This section determines which biaxial strain in the (100) plane brings the band gap of ZrGeO4 (Pmn2_1) to 1.78 eV within 0.03 eV, using LDA in VASP. Structural relaxation preceded these calculations and was performed with r2SCAN. Calculations are available only at -1.5, 0, +1.5 and +3 %.

The initial run is made at 0 % and gives 1.95 eV.

This is too high, and a single run does not show which direction lowers it, so a second run is made at -1.5 %. It gives 2.15 eV.

A straight line through the previous two results crosses the target at about +1.3 %. Taking the nearest available setting, +1.5 %, yields 1.78 eV.

This satisfies the tolerance around the target 1.78 eV, and the search concludes after three runs.